Searching crystals that contain aluminium for a target band gap

This search looks among 12 crystals that contain aluminium for one whose band gap equals 1.053 eV, within 0.080 eV. Candidates are calculated one after the other with mBJ in VASP 6.6.1. The crystal structures used here were relaxed beforehand with LDA. The candidates are listed below together with their mean atomic mass, which does not need to be calculated.

| candidate | mean atomic mass (u) |
|---|---|
| LiAlTe2 (R-3m) | 72.28 |
| Sc3AlIn2N6 (C2/m) | 39.63 |
| Al2InP3 (P3m1) | 43.62 |
| TaAlPb2O6 (P4/mmm) | 71.83 |
| AlGa3Sb4 (Amm2) | 90.40 |
| LiAlSe2 (R-3m) | 47.97 |
| ScAlN2 (C2/m) | 24.99 |
| LuAlO3 (R32) | 49.99 |
| Ca2TaAlO6 (P4/mmm) | 38.41 |
| AlIn3N4 (Cm) | 53.43 |
| Al5SbAs2P2 (I-4m2) | 46.85 |
| Al2InSb3 (P3m1) | 89.01 |

Among crystals that contain aluminium, a higher mean atomic mass has mostly gone with a smaller band gap in earlier results. This trend guides the choice of candidates.

For the first candidate, AlIn3N4, the calculation gives 1.472 eV. The result is above the target. The search therefore moves to a crystal with a higher mean atomic mass, TaAlPb2O6 (71.83 u), which gives 2.237 eV. The calculation for TaAlPb2O6 did not follow the rule of thumb and moved away from the target. This means the mean atomic mass does not account for everything, and further candidates are tried. To bring the value down, the next candidate should have a higher mean atomic mass. The choice is Al2InSb3, at 89.01 u, which gives 1.382 eV. Since the value is too high, a candidate with a higher mean atomic mass is chosen next. This is AlGa3Sb4, whose mean atomic mass is 90.40 u, and its result is 1.065 eV. That meets the target of 1.053 eV within the tolerance, and the search stops after four runs.